Dependence of the volume per atom of ZnHgSeS (R3m) on strain along [0001] under uniaxial stress

At which strain along [0001] under uniaxial stress does the volume per atom of ZnHgSeS (R3m) come to 23.409 Å³, within 0.010 Å³? We answer this with PET-OMAD-S calculations in UPET 0.3.1. Calculations are available only at -3.6, -2.4, -1.2 and 0 %.

The calculation at 0 %, the starting point, gives 23.683 Å³. It is known that stretching a crystal usually gives it more volume. As the result was too high, the search moved to -2.4 % and obtained 23.498 Å³. A straight line through the two most recent points meets the target near -3.6 %. The run at -3.6 %, the nearest possible setting, yields 23.402 Å³. This value falls within the tolerance, and no further runs are needed.